For PtRu7 (Fmm2), the strain along [010] under uniaxial stress giving a volume per atom of 13.612 Å³ within 0.020 Å³ is sought by calculation (PBEsol, VASP 6.6.1). Settings that can be run are limited to -2, -1, 0, +1 and +2 %.

Starting at -1 %, the result is 13.430 Å³. Value too low at this point. Because stretching a crystal usually gives it more volume, the correction points toward +1 %. Run at +1 %: 13.578 Å³. The step was in the right direction but fell short. At +2 % the result is 13.656 Å³. The target 13.612 Å³ falls between the results of the neighbouring settings +1 % and +2 %. Neither is within tolerance. Best available: +1 %, 13.578 Å³. By linear interpolation the target would be reached near +1.4 %.

The table gives every run in order of execution.

| strain (%) | volume per atom (Å³) |
|---|---|
| -1 | 13.430 |
| 1 | 13.578 |
| 2 | 13.656 |